Minimum direct gap of AlN (wurtzite) as a function of biaxial strain in the (0001) plane

This record follows a search for the biaxial strain in the (0001) plane that brings the minimum direct gap of AlN (wurtzite) to 3.510 eV, within 0.040 eV. All runs used PBE+D4 in VASP 6.6.1. Results can be looked up for the settings 0, +1.2, +2.4 and +3.6 %, but not for any intermediate setting.

The search begins with a run at 0 %. The result is 4.255 eV. The first run was made at an extreme setting, and the result was above the target. Only one side of the range is left to try. With +1.2 % the value is 4.007 eV.

A straight line through the two latest points meets the target at roughly +3.6 %, so the next run is at the nearest available setting, +3.6 %. It yields 3.525 eV. This is within the tolerance, so the search stops here.

For reference, all of these runs are collected in the following table, in the order they were carried out.

| strain (%) | minimum direct gap (eV) |
|---|---|
| 0 | 4.255 |
| 1.2 | 4.007 |
| 3.6 | 3.525 |